Calculations with EAM in LAMMPS 22 Jul 2025 are used to find, among 13 crystals that contain palladium, one whose transverse speed of sound is 2.33 km/s within 0.02 km/s. Candidates are taken one at a time.

Earlier calculations provide the volume per atom of every candidate, as listed in the following table.

```
candidate           volume per atom (Å³)
Co3Ni7PdPt (Pmmm)                 11.589
ZrCu2Pd (P4/mmm)                  14.912
FeCo2Pd (P4/mmm)                  12.371
FeNi2Pd (R3m)                     12.249
FeCoPd (P3m1)                     12.695
FeNi2Pd2Pt (C2)                   12.931
Fe2CoPd (Pmmm)                    12.458
Co2NiPd (Cmmm)                    12.219
Pd5Pt3 (I4/mmm)                   14.673
Fe2PdPt (I4/mmm)                  12.983
Co2NiPd (R-3m)                    12.216
Co2PdPt (Pmmm)                    12.967
Fe2Ni6Pd3Pt (Pmm2)                12.367
```

Among crystals that contain palladium, a larger volume per atom has mostly gone with a lower transverse speed of sound in earlier results, and the choice of candidates is guided by this. Beginning with Fe2Ni6Pd3Pt, the result is 2.17 km/s. Since the result falls short of the target, Co3Ni7PdPt is chosen next for its smaller volume per atom of 11.589 Å³. Its value is 2.49 km/s. Joining the last two results by a straight line gives a volume per atom of about 11.978 Å³ for the target. Co2NiPd (R-3m), with 12.216 Å³, is the closest of those remaining and gives 2.44 km/s. Too high, so the search moves to a larger volume per atom. FeNi2Pd, at 12.249 Å³, yields 2.34 km/s. The search therefore ends here, after four runs, with this crystal as the answer.